Among 13 crystals of space group P3m1 that contain antimony, I searched for one with a Debye temperature of 226.67 K, within 6.00 K. The calculations used PET-OMat-S+D3(BJ) in UPET, one candidate per run. Earlier calculations give the mean nearest-neighbour distance of each candidate. Here they are:

\begin{tabular}{lr}
\hline
candidate & mean nearest-neighbour distance (Å) \\
\hline
In2SbAs & 2.7057 \\
Al2Ga4Sb3As3 & 2.5193 \\
GaIn2Sb3 & 2.7448 \\
Al2GaSbP2 & 2.4042 \\
GaInSb2 & 2.7083 \\
Ga4B2Sb3As3 & 2.3866 \\
InBSbP & 2.1914 \\
Ga2SbAs & 2.5292 \\
Ga5InSb6 & 2.6740 \\
Al2SbAs & 2.5171 \\
AlGa2In3Sb6 & 2.7181 \\
NaLi5Sb2 & 2.7126 \\
B2SbAs & 2.1214 \\
\hline
\end{tabular}

The choice was guided by earlier results for crystals of space group P3m1 that contain antimony. In those, a larger mean nearest-neighbour distance mostly came with a lower Debye temperature.

The search began with InBSbP. That gives 330.26 K. Too high, so I picked Ga4B2Sb3As3, whose mean nearest-neighbour distance is larger at 2.3866 Å. Its result is 262.81 K. The last two results, on a straight line, reach the target at a mean nearest-neighbour distance near 2.4912 Å. Among the candidates left, Al2SbAs is nearest with 2.5171 Å. It comes out at 313.87 K. With Al2SbAs, the rule of thumb failed. Other factors besides mean nearest-neighbour distance matter here. To bring the value down I chose GaInSb2, with a larger mean nearest-neighbour distance (2.7083 Å). It gives 200.83 K. Joining the last two results with a straight line, the target falls at a mean nearest-neighbour distance of about 2.6646 Å. Of the remaining crystals, Ga5InSb6 is closest, at 2.6740 Å. It gives 226.80 K. That matches the target of 226.67 K. The search ends with this crystal, after five runs.